### Finding the biaxial strain in the (001) plane that gives GaCuSe2 (I-42d) a chosen volume per atom

We want the biaxial strain in the (001) plane that brings the volume per atom of GaCuSe2 (I-42d) to 21.96 Å³, to within 0.03 Å³. Calculations with PBEsol in GPAW 26.7.0 are used to find it. Calculations are available only at the following settings: -1.6, -0.8, 0, +0.8 and +1.6 %.

A first run at 0 % yields 21.71 Å³. The current value is too low. Since stretching a crystal usually gives it more volume, the next setting has to lie on the side that corrects this, which is +1.6 %. It gives 21.97 Å³. That is close enough to 21.96 Å³ to fall within the tolerance, and the search stops after two runs.